### Finding a set Young's modulus among crystals of space group I-4

Which of 9 crystals of space group I-4 has a Young's modulus of 33 GPa, within 1 GPa? Runs with MACE-MPA-0 in MACE 0.3.16 test one candidate at a time.

For each candidate, earlier calculations provide the volume per atom. These values are listed below.

| candidate | volume per atom (Å³) |
|---|---|
| Ca2MgGe2Pb | 28.4 |
| NaGa2AgSe4 | 26.7 |
| MgCd4O5 | 15.9 |
| Tl2CuAgS4 | 24.6 |
| In2CdTe4 | 37.1 |
| Al5SbP4 | 22.2 |
| Al4As3PO16 | 17.2 |
| La8SnPb5 | 34.4 |
| MgAg2SiSe4 | 25.9 |

Guide for the search: in earlier results for crystals of space group I-4, the Young's modulus is mostly lower where the volume per atom is larger. First candidate: Al4As3PO16. Its Young's modulus comes out at 45 GPa. The last result is too high, so the search moves to a larger volume per atom. Tl2CuAgS4 (24.6 Å³) gives 39 GPa. A straight line through the last two results puts the target at a volume per atom of about 32.0 Å³. Closest among those left is La8SnPb5 (34.4 Å³), which gives 54 GPa. The result of La8SnPb5 contradicts the rule of thumb. It lies further from the target. The volume per atom is not the only factor. The search goes on. Since the result was too high, the search moved to In2CdTe4, a crystal with a larger volume per atom of 37.1 Å³. Its value was 33 GPa. It meets the target of 33 GPa within the tolerance. The search stops after four runs.